We determine the pressure at which the volume per atom of Al2B2AsN3 (R3m) reaches 10.099 Å³ to within 0.010 Å³, using PBE+D4 calculations performed with CP2K 2026.2. In the present work, only the settings 0, 1, 2 and 3 GPa were accessible to calculation.

The first run, at 0 GPa, gives 10.201 Å³. The value obtained so far is too high. Since pressure lowers the volume per atom, the next run used 2 GPa, which gave 10.009 Å³. A linear estimate based on the last two runs places the target near 1.1 GPa. The closest available setting is 1 GPa, which yields 10.101 Å³. The result agrees with the target of 10.099 Å³ within the tolerance, which concludes the search.